The task is to determine at which strain along [100] under uniaxial stress the volume per atom of BaSrIrO4 (I4mm) comes to 15.064 Å³ within 0.003 Å³. Each run is a PBE calculation in VASP. The setting cannot be varied freely here, because results can be obtained at -4.5, -3, -1.5 and 0 % and at no other values.

A first calculation at -3 % yields 14.998 Å³. At this stage the value is too low. It is known that stretching a crystal usually gives it more volume, and so the setting 0 % should bring the value closer to the target. The run gives 15.065 Å³.

This falls within the tolerance, and with it the search ends after two runs in all. Interpolation between the calculated points puts the setting for exactly 15.064 Å³ at roughly -0.04 %.